We are looking for a crystal among 12 crystals of space group R3m that contain antimony with a volume per atom of 35.465 Å³, give or take 0.700 Å³. Each candidate is calculated in turn with MACE-MPA-0 in MACE.

The table below gives the mean atomic mass of each candidate, which is known beforehand.

\begin{tabular}{lr}
\hline
candidate & mean atomic mass (u) \\
\hline
Bi5Sb3 & 176 \\
ScNbCo2Sb2 & 83 \\
Na3SbSeS3 & 46 \\
Al4Sb2AsN & 55 \\
Mn2SbAsO6 & 40 \\
In3B2Sb4P & 88 \\
AlIn4Sb5 & 110 \\
Lu2GaPt8Sb & 175 \\
In5B2Sb7 & 103 \\
AlIn3Sb3N & 94 \\
GeSnSb2 & 109 \\
Al3Ga2Sb2As3 & 69 \\
\hline
\end{tabular}

Earlier results for crystals of space group R3m that contain antimony show that those with a higher mean atomic mass mostly have a larger volume per atom. We use that to pick the next candidate.

1. We start with Lu2GaPt8Sb, which gives 18.265 Å³.
2. To bring the value up, we choose a crystal with a higher mean atomic mass, namely Bi5Sb3 (176 u). The result is 35.403 Å³.

This is close enough to the target of 35.465 Å³, so the search ends with this crystal after two runs.